We looked for the strain along [1-100] under uniaxial stress at which the volume per atom of InGaZnO4 (R3m) comes to 12.180 Å³, allowing a tolerance of 0.006 Å³. Each run used PET-OMat-S in UPET. Bear in mind that we can only look at -1.5, -0.75, 0, +0.75 and +1.5 %, since those are the settings for which runs can be done here.

The search begins at +0.75 %, which gives 12.204 Å³. The value so far is too high. Since stretching a crystal usually gives it more volume, the next setting to try is -0.75 %, which gives 12.146 Å³.

A straight-line estimate through the last two runs lands at about +0.13 %. Since 0 % is the nearest available setting, that was run next, giving 12.176 Å³. This is within the tolerance of the target, so the search stops here after three runs.

All runs mentioned so far are collected in the following table, in the order they were carried out.

```
strain (%)	volume per atom (Å³)
0.75	12.204
-0.75	12.146
0	12.176
```